Here there are 11 crystals that contain magnesium, and the goal is the one whose band gap comes to 8.03 eV, within 0.20 eV. Each candidate is calculated separately with r2SCAN+rVV10, using VASP. The geometries used here come from an earlier relaxation with PBEsol. For every candidate the mean atomic mass is already known, and here it is:

```
candidate    structure  mean atomic mass (u)
MgZnSe2           R-3m                 61.91
MgHg2O3         Cmc2_1                 78.91
Mg2Cd3O5          Imm2                 46.58
Mg4CdS5          I-4m2                 36.99
LuMg6Sc          P-6m2                 45.72
MgF2          P4_2/mnm                 20.77
Mg3HgTe4           R3m                 97.99
MgGeP2           I-42d                 39.72
MgO           wurtzite                 20.15
Mg2HfTiO6        Fm-3m                 37.10
Mg2Hf      cubic Laves                 75.70
```

Earlier results for crystals that contain magnesium show that a higher mean atomic mass mostly goes with a smaller band gap, and we use that to pick the next candidate.

1. Our first pick is MgHg2O3. It comes out at 0.00 eV.
2. We're below the target, so we pick MgF2, whose mean atomic mass of 20.77 u is lower. That gives 7.91 eV.

So the search stops here, since this crystal is the one we were after, found after two runs.